I looked for the shear strain between [001] and [110] that brings the mean nearest-neighbour distance of Li2O (antifluorite) to 2.0098 Å, within 0.0010 Å, using WC in SIESTA 5.4.2 and trying one setting after another. I should add that I can only run the calculations at 0, +0.75, +1.5 and +2.25 % and at nothing in between.

The first setting was +1.5 %, with a result of 1.9961 Å. This was below the target, but with only one run I could not tell which direction to take, so I tried +0.75 % next and got 2.0030 Å.

Drawing a straight line through the last two results puts the target at roughly +0.01 %. The closest setting I could use was 0 %, and there the result was 2.0100 Å. Since this lies within the tolerance, the search was complete after three runs.